At which pressure does the minimum direct gap of TiSi2O6 (C2) reach 5.311 eV, within 0.010 eV? This is answered here by calculations with mBJ in VASP 6.6.1. Structural relaxation was done beforehand, with PBE. For reference, the available settings are 0, 2.5, 5, 7.5 and 10 GPa, and no others.

A first run is made at 0 GPa. The result is 4.975 eV. Since the first run already used the outermost setting and fell short, only one side of the range is left to try. With 5 GPa, the value comes out at 5.308 eV. With this, the target of 5.311 eV is reached within the tolerance, and no further runs are needed.